Objective: a minimum direct gap of 6.460 eV ± 0.005 eV for NaCl (rock salt), reached by adjusting the strain along [001] under uniaxial stress. Method: HSE06@PBE, run in GPAW. The crystal structures were relaxed with PBEsol beforehand. No settings other than -1, 0, +1 and +2 % can be run.

The initial calculation is made at 0 % and returns 6.494 eV.

The value exceeds the target. To establish which way to go, a run at +1 % follows. It gives 6.459 eV.

This agrees with the target within tolerance, which ends the search.

From the runs, the setting for exactly 6.460 eV is estimated by interpolation at about +0.97 %.